Crystals that contain tin: locating a target effective electron mass

This entry seeks, among 11 crystals that contain tin, one with an effective electron mass of 0.288 mₑ, within 0.010 mₑ. The effective electron mass is calculated for one candidate at a time with r2SCAN in GPAW 26.7.0.

Each candidate's minimum direct gap, taken from earlier calculations, is shown in the following table.

\begin{tabular}{lrr}
\hline
candidate & structure & minimum direct gap (eV) \\
\hline
SiGe2SnO8 & Imm2 & 2.6 \\
Si5Ge3Sn2 & Cm & 0.6 \\
SiGe2SnO8 & C2/m & 2.7 \\
SnO2 & Pccn & 1.2 \\
HfSnO4 & P-4m2 & 2.8 \\
MgSnO3 & P4mm & 2.0 \\
Ba3HfSn2O9 & Cmmm & 3.1 \\
SnBN2Cl & I-4m2 & 1.9 \\
Ba3TiSn2O9 & P4/mmm & 2.4 \\
HfSnTe2Se2 & C2 & 0.7 \\
WSnO5 & C2 & 2.8 \\
\hline
\end{tabular}

Within crystals that contain tin, earlier results link a larger minimum direct gap to a larger effective electron mass in most cases, which guides the choice of candidates.

1. A first calculation, for MgSnO3, yields 0.251 mₑ.
2. The value is below the target. A candidate with a larger minimum direct gap, Ba3TiSn2O9 at 2.4 eV, gives 0.270 mₑ.
3. Since the result falls short of the target, SiGe2SnO8 (Imm2) follows, its minimum direct gap being larger at 2.6 eV. The result is 0.279 mₑ.

Here the crystal that was looked for is found, and no further candidates are needed.